Screening of crystals of space group Fmmm for a given density

From a set of 11 crystals of space group Fmmm, a crystal with a density of 7.383 g/cm³, within 0.400 g/cm³, is to be found. For this, PBE calculations in VASP are carried out on one candidate after another.

The table below gives the known mean atomic mass of every candidate.

| candidate | mean atomic mass (u) |
|---|---|
| CsSnPbI5 | 136.66 |
| Nb2W3 | 147.47 |
| K5Sr2P3 | 46.37 |
| Zr3TaSi2Ge2 | 82.01 |
| SrCo2CO | 46.70 |
| In2Fe | 95.16 |
| NbW2 | 153.53 |
| AlCuPt | 95.20 |
| CaPI | 65.98 |
| CsAlTeSe | 91.62 |
| NbMo2 | 94.94 |

Among crystals of space group Fmmm, earlier results indicate that a higher mean atomic mass mostly goes with a higher density. The search uses this as a guide.

Beginning with Nb2W3, the calculation yields a density of 14.561 g/cm³. Because the result lies above the target, the choice falls on a crystal with a lower mean atomic mass, namely Zr3TaSi2Ge2 (82.01 u). The calculated value is 7.489 g/cm³. This satisfies the tolerance, so the crystal is the one sought. The search required two runs in total.